### Search over biaxial strain in the (001) plane for a chosen volume per atom of Ba2YNbO6 (Fm-3m)

r2SCAN calculations in GPAW 26.7.0 are used to find the biaxial strain in the (001) plane at which Ba2YNbO6 (Fm-3m) has a volume per atom of 15.303 Å³, to within 0.030 Å³. Calculations can be done at -0.75, 0, +0.75 and +1.5 % only.

Initial setting +1.5 % gives 15.460 Å³.
The last result is too high, and stretching a crystal usually gives it more volume. The next run therefore uses 0 % and gives 15.119 Å³.
The last two points put the target near +0.81 % on a straight line. Run at +0.75 %, the nearest available, gives 15.288 Å³.
That is near enough to 15.303 Å³, so the search ends after three runs.